I want to find, among 10 crystals of four elements, one with an electron–phonon coupling constant of 0.35, within 0.02. I compute the candidates one after another with r2SCAN in the unnamed code. The table below lists the Drude plasma energy of each candidate, taken from earlier calculations.

| candidate | structure | Drude plasma energy (eV) |
|---|---|---|
| ZrTiSi3Ge | C2 | 5.3 |
| Al3NiRhRu | P4mm | 4.4 |
| ZrTa2MoSi2 | Fmm2 | 3.0 |
| TiTaIrMo | F-43m | 3.8 |
| TaWSi2Ge2 | Amm2 | 4.5 |
| TiNbCN | R3m | 6.5 |
| TaNb2CN2 | P3m1 | 3.8 |
| TiTaV2Ge2 | P4mm | 3.5 |
| TiVCN | R3m | 5.1 |
| In2Ni2SnSb | P-4m2 | 4.9 |

Earlier results for crystals of four elements show that those with a higher Drude plasma energy mostly have a larger electron–phonon coupling constant. I use this to guide the choice of the next candidate.

I start with TiTaIrMo. Its electron–phonon coupling constant comes out as 0.16.

The last value is too low. I continue with In2Ni2SnSb, whose Drude plasma energy of 4.9 eV is higher, and get 0.36.

With this crystal the target is met, and I end the search after two runs.